At which biaxial strain in the (0001) plane does the minimum direct gap of Zr3Si3N8 (R3) come to 3.785 eV, to within 0.001 eV? This question is addressed through HSE06@PBE calculations carried out in GPAW 26.7.0. The structures used here were relaxed beforehand with r2SCAN. The available settings are limited to -2.4, -1.2, 0, +1.2 and +2.4 %, and calculations at intermediate values are not possible.

The initial run was made at 0 % and produced 3.813 eV. To determine the direction of change, given that the value is too high, a second run was made at +1.2 %. It produced 3.788 eV.

The last step went in the right direction but not far enough, so the next run was made further on, at +2.4 %. It gave 3.785 eV. This value agrees with the target of 3.785 eV within the tolerance, and the search ends here.

The table below gives the complete record of runs, arranged in the order in which they were made.

```
strain (%)  minimum direct gap (eV)
0                             3.813
1.2                           3.788
2.4                           3.785
```